Tuning the band gap of AgHF2 (R-3m) by thickness of a film with (11-20) faces

We seek the thickness of a film with (11-20) faces for which the band gap of AgHF2 (R-3m) equals 1.808 eV within 0.040 eV. The calculations are done with PBE using VASP 6.6.1. The atomic positions and cell shapes were taken from a prior PBEsol relaxation. Only the settings 3.7, 5.6, 7.4 and 9.3 Å were available for the runs.

We begin at 3.7 Å. The result is 2.527 eV. Since the first setting lies at one end of the range, a result that is too high leaves only one side open. The search moves to 5.6 Å. This run gives 2.036 eV. The direction was right, but the step was too small. A run at 7.4 Å goes further and yields 1.903 eV. The result moved toward the target but fell short. We continue to 9.3 Å. This gives 1.789 eV. This value meets the target of 1.808 eV within the tolerance. The search is complete.